At which biaxial strain in the (001) plane does the minimum direct gap of Li2PdH4 (I4/mmm) come to 2.36 eV, within 0.01 eV? To answer this, r2SCAN calculations are run in GPAW at several settings. Runs are available only at the following settings: -3, -1.5, 0, +1.5 and +3 %.

A first run is made at 0 %. It gives 2.38 eV.

This is above the target, and a single run does not show which way to move, so a second run is made at -1.5 %. It gives 2.41 eV.

From the last two runs, a linear estimate puts the target at about +1.0 %. The run is made at +1.5 %, the nearest available setting, and gives 2.36 eV.

That is close enough to the target of 2.36 eV, and the search stops after three runs.

Each run mentioned above is summarised in the table that follows, in the order it was made.

| strain (%) | minimum direct gap (eV) |
|---|---|
| 0 | 2.38 |
| -1.5 | 2.41 |
| 1.5 | 2.36 |